**Searching crystals of space group I-42m for a crystal with a given minimum direct gap**

Which of 10 crystals of space group I-42m has a minimum direct gap of 7.6 eV, within 0.2 eV? We calculate the minimum direct gap one candidate at a time with HSE06 in the unnamed plane-wave code. Before these calculations, r2SCAN relaxes all crystal structures.

Each candidate comes with a known mean atomic mass, listed below.

| candidate | mean atomic mass (u) |
|---|---|
| HfZnAu2S4 | 95.8 |
| LaLuGa2O6 | 54.9 |
| ZrZnCu2Se4 | 74.9 |
| ZnAu2GeS4 | 82.5 |
| MgAg2SnSe4 | 84.3 |
| MgBe3O4 | 14.4 |
| Mg2GaAgSe4 | 67.8 |
| ZnGa2SiN4 | 36.1 |
| MgCd2HgS4 | 72.2 |
| Cu2ZnSnSe4 | 78.4 |

The choice follows a trend from earlier results for crystals of space group I-42m: where the mean atomic mass is higher, the minimum direct gap is mostly smaller.

1. First we calculate HfZnAu2S4 and obtain 2.1 eV.
2. The result is too low, so we move to a crystal with a lower mean atomic mass: LaLuGa2O6, with 54.9 u. It gives 5.4 eV.
3. The linear estimate through the last two points is a mean atomic mass of 27.6 u. The nearest candidate still open is ZnGa2SiN4, with 36.1 u. The result is 3.9 eV.
4. This time the rule of thumb fails: ZnGa2SiN4 moves the result away from the target. We keep in mind that mean atomic mass is not all that counts and go on. To bring the value up, we take MgBe3O4, a crystal with a lower mean atomic mass of 14.4 u. The result is 7.7 eV.

This crystal meets the criterion, and the search closes.